For AlCuSe2 (I-42d), the question is which biaxial strain in the (100) plane brings the minimum direct gap to 0.96 eV, within 0.01 eV. Runs with PBEsol in the unnamed plane-wave code settle it. Only a discrete set of settings can be examined here, namely -2, -1, 0, +1 and +2 %.

The search starts at 0 %, where the calculation gives 0.93 eV.

This is too low, and a single run does not tell us in which direction to move, so a second run is made at −2 %. It gives 0.99 eV.

Drawing a straight line through the last two results, we expect the target at about −1.0 %. The closest setting we can use is −1 %. It gives 0.96 eV.

The run at −1 %, giving 0.96 eV, meets the target of 0.96 eV. In all, three runs were needed.